## Pressure as a control on the Fermi velocity of NiCuPdSn (F-43m)

The target is a Fermi velocity of 7.29 ×10⁵ m/s for NiCuPdSn (F-43m), within 0.03 ×10⁵ m/s. We calculate with PBE in FLEUR MaX-R8.1 to locate the pressure that gives it. We take the crystal structures as relaxed with PBEsol and do not relax them again. Runs are available at 0, 2.5, 5 and 7.5 GPa and at no other setting.

We start at 0 GPa and obtain 7.12 ×10⁵ m/s. Because the first run sits at an extreme setting and falls short of the target, every remaining candidate lies on one side of it. The next run uses 5 GPa and yields 7.37 ×10⁵ m/s. A straight line through the last two runs reaches the target at about 3.4 GPa. The nearest available setting, 2.5 GPa, gives 7.24 ×10⁵ m/s. No available setting meets the tolerance. The neighbouring settings 2.5 GPa and 5 GPa bracket the target of 7.29 ×10⁵ m/s, yet both miss it. Of the two, 2.5 GPa comes closest at 7.24 ×10⁵ m/s. Linear interpolation places the target at about 3.5 GPa.